# Step by step: reaching a chosen band gap in B6PN5 (R3) by changing the biaxial strain in the (0001) plane

At which biaxial strain in the (0001) plane does the band gap of B6PN5 (R3) reach 5.402 eV, within 0.040 eV? We answer this with calculations using GLLB-SC in GPAW. The structures used here were relaxed beforehand with PBEsol, another method. Runs are available at -3.6, -2.4, -1.2 and 0 % and at no other settings.

To begin, we try 0 %. The result is 5.507 eV.

The value from the first run, made at the end of the range, is too high. The remaining settings all lie on one side, so −2.4 % comes next. It yields 5.082 eV.

Since −2.4 % and 0 % bracket the target, the next run goes in between, at −1.2 %. The result is 5.310 eV.

No setting reaches the target within the tolerance. The target of 5.402 eV lies between the results for the neighbouring settings −1.2 % and 0 %, but neither result is close enough. The closest is −1.2 %, with 5.310 eV. A straight line between the two results reaches the target at about −0.6 %.